**Control of the change in volume per atom of SrCaHf2O6 (P4/mmm) by pressure**

We determine, with LDA in VASP, the pressure at which SrCaHf2O6 (P4/mmm) attains a change in volume per atom of -1.0 % to within 0.1 %. The accessible settings are restricted to 2, 4, 6 and 8 GPa.

At 4 GPa, the result is -2.0 %.

A second point is needed, as the value is too low and its trend unknown. At 8 GPa, it is -3.8 %.

From a straight line through the last two points, the target lies near 1.8 GPa. The run at 2 GPa, closest to it, yields -1.0 %.

This is within tolerance of the target, and no further runs are needed.